**Matching a wanted ionisation energy within films that contain carbon: a computational search**

Among 15 films that contain carbon, we look for an ionisation energy of 5.59 eV, allowing 0.10 eV. Candidates are calculated one after another with PBEsol in GPAW. We start from the band gap of the candidates, as found in earlier calculations.

| candidate | crystal structure | film | band gap (eV) |
|---|---|---|---|
| VGaC2(11-20) | R3m | 6.5 Å | 0.479 |
| RbAsC2N2(100) | – | 9 Å, As at the surface | 2.299 |
| ZrSiC2(10-10) | P6_3mc | 14.2 Å | 0.236 |
| GeSn2C(11-20) | R3m | 5.8 Å | 0.173 |
| Si3GeC2(100) | Imm2 | 9.4 Å | 0.507 |
| Nb2SeCO2(100) | P2_1 | 10.9 Å | 0.602 |
| TiC(110) | zinc blende | 6.7 Å | 0.349 |
| SiGe6C(11-20) | P3m1 | 3.8 Å | 0.498 |
| Y4TeSeC2(11-20) | – | 7 Å, Te at the surface | 0.664 |
| K4C4S3N4O(010) | – | 13 Å, O at the surface | 4.260 |
| VInC2(11-20) | R3m | 10.2 Å | 0.312 |
| Si3C(100) | Pmn2_1 | 10.0 Å | 0.448 |
| Ge2SnC3(010) | Imm2 | 5.0 Å, H-capped | 2.485 |
| Sr2CN2Cl2(010) | C2/m | 6.3 Å | 3.110 |
| CO2(0001) | P3_121 | 4.6 Å | 5.466 |

Earlier results for films that contain carbon show that those with a larger band gap mostly have a higher ionisation energy, which guides our choice among them.

Y4TeSeC2(11-20) comes first, and its ionisation energy is 3.66 eV. The value is too low, and Ge2SnC3(010), having a larger band gap of 2.485 eV, is therefore examined. It gives 4.41 eV. The last two results point, on a straight line, to a band gap of about 5.350 eV. The nearest remaining crystal is CO2(0001), with 5.466 eV, giving 9.23 eV. A linear estimate from the last two points suggests a band gap near 3.215 eV. Of those left, Sr2CN2Cl2(010), at 3.110 eV, comes closest and yields 4.65 eV. Since the value falls short, we try K4C4S3N4O(010), whose band gap is larger at 4.260 eV. It gives 5.71 eV. No crystal matching the target of 5.59 eV was found. Following the search rule, the results point to a band gap between 3.110 eV and 4.260 eV, yet no untried candidate lies in that interval. The closest result was for K4C4S3N4O(010), at 5.71 eV.